**Screening crystals of space group Pmn2_1 by maximum zone-centre phonon frequency without LO shift**

Here the task is to find, among 9 crystals of space group Pmn2_1, a crystal whose maximum zone-centre phonon frequency without LO shift is 515.0 cm⁻¹, with a tolerance of 20.0 cm⁻¹. Each candidate is calculated separately with r2SCAN, running the unnamed code.

For each candidate the volume per atom is already available from earlier calculations. I list them here.

```
candidate,volume per atom (Å³)
ZnBeSe2,19.818
In2PN,20.060
NbVO4,12.153
VWC,11.594
GaAlN2,10.886
ZnCdSe2,25.622
CsRbPb2Br6,37.248
HgCdTe2,35.376
CsRbPb2Cl6,32.556
```

Within crystals of space group Pmn2_1, earlier results point to a trend: the volume per atom and the maximum zone-centre phonon frequency without LO shift mostly move in opposite directions. I choose the next candidate with this in mind.

1. For CsRbPb2Br6, the first candidate, I find 149.7 cm⁻¹.
2. That is too low, so I turn to a crystal with a smaller volume per atom: In2PN, at 20.060 Å³. It gives 508.6 cm⁻¹.

That meets the target 515.0 cm⁻¹ within the tolerance, so the search ends with this crystal.